We are looking among 9 crystals of space group Cm for one with a mean nearest-neighbour distance of 2.44 Å, give or take 0.02 Å. Candidates are calculated one by one with PBEsol in Quantum ESPRESSO 7.5. We already have the mean atomic mass for all candidates, as shown in the table.

```
candidate,mean atomic mass (u)
AlBPN,21
ScAl2InS6,41
GaBAs2,58
Al4SbAs2P,51
KYCd2Cl8,53
AlGa2In2As3P2,68
Ge5Te2Se2S,81
Sr3La4,117
Ta3NbO5,80
```

Among crystals of space group Cm, those with a higher mean atomic mass mostly have a larger mean nearest-neighbour distance as well, judging by earlier results. That shapes which candidate we try.

1. Our first run is on Ge5Te2Se2S, which gives 2.66 Å.
2. The result is above target, so a lower mean atomic mass is called for. AlGa2In2As3P2 has 68 u and comes out at 2.44 Å.

This crystal fits the requirement, which wraps up the search after two runs.